**Searching among crystals of three elements for a chosen formation energy**

Task: among 12 crystals of three elements, locate one whose formation energy lies within 0.080 eV/atom of −1.500 eV/atom. Each candidate gets its own PBEsol calculation in VASP 6.6.1.

Earlier calculations give the mean nearest-neighbour distance for each candidate, listed in the table below.

| candidate | structure | mean nearest-neighbour distance (Å) |
|---|---|---|
| ScTaPb2 | Amm2 | 2.9416 |
| CeIr2P2 | P4/nmm | 2.5078 |
| Sc4AsN3 | Cm | 2.1531 |
| RbPbI3 | Pnma | 3.2754 |
| Hf2FePt3 | R-3m | 2.6613 |
| CdSiO3 | R-3c | 1.9009 |
| Al5CuAg4 | P-6m2 | 2.7034 |
| Li3VO4 | Pmn2_1 | 1.8047 |
| TiTaGe2 | R-3m | 2.5678 |
| Al6Cu2Pt | P-3m1 | 2.4962 |
| CuAuSn2 | Pnnm | 2.6710 |
| MgPdBi | half-Heusler | 2.7844 |

For crystals of three elements, earlier results link a larger mean nearest-neighbour distance to a higher formation energy in most cases. That guides which candidate comes next. First candidate: CeIr2P2. Its formation energy comes out at −1.083 eV/atom. Above target, so a smaller mean nearest-neighbour distance is next: Sc4AsN3 (2.1531 Å) gives −1.487 eV/atom. That settles it. This crystal is the one sought, found after two runs.